# Selection of a crystal with a chosen formation energy from crystals that contain tin

Candidates from a set of 10 crystals that contain tin are calculated in turn, with SevenNet-0 in SevenNet, until one has a formation energy within 0.1000 eV/atom of -2.2010 eV/atom.

The volume per atom of each candidate is known from earlier calculations and is listed below.

```
candidate    structure  volume per atom (Å³)
ZnSnO2            P3m1                 16.17
CoNi2Sn6         P-3m1                 20.60
Co3NiSiSn         P3m1                 12.26
ZrSiGeSnO8          Pm                 10.85
ScRe6Sn6        P6/mmm                 19.22
Ni4CuSn5          P4/m                 16.99
Ti2SiSnO8        I-4m2                 11.12
HfSnO4            C2/m                 14.20
SnO2              Pa-3                 11.55
Mg3CdSiSnO8        R3m                 11.44
```

For crystals that contain tin, earlier results indicate that the formation energy is mostly higher where the volume per atom is larger. This serves as a guide.

The first candidate is ZnSnO2. Its formation energy comes out as -1.1869 eV/atom. The value lies above the target. Next comes Co3NiSiSn, which has a smaller volume per atom, namely 12.26 Å³, and gives -0.2020 eV/atom. Co3NiSiSn does not follow the expected trend, since its result lies further from the target. The volume per atom is not the only influence. The search is continued. A value above the target calls for a smaller volume per atom. The choice is ZrSiGeSnO8, whose volume per atom is 10.85 Å³, and its result is -2.2323 eV/atom. The search is complete. This crystal is the one that was looked for.